### Finding the strain along [001] under uniaxial stress that gives Ba2MgWO6 (Fm-3m) a chosen maximum zone-centre phonon frequency without LO shift

At which strain along [001] under uniaxial stress does the maximum zone-centre phonon frequency without LO shift of Ba2MgWO6 (Fm-3m) come to 787.3 cm⁻¹? The tolerance is 2.0 cm⁻¹. To answer this, I ran PBE calculations in VASP. The calculations can only be done at -4.5, -3, -1.5 and 0 %.

The first run, at 0 %, gives 780.1 cm⁻¹. The first result, taken at the outermost setting, was under the target. The search can only move one way from there, so -3 % followed, giving 797.8 cm⁻¹. I drew a straight line through the last two results. It meets the target at about -1.2 %. The nearest setting is -1.5 %, which gives 786.1 cm⁻¹. The result of 786.1 cm⁻¹ is within the tolerance. So the target is reached at -1.5 %. The search needed three runs.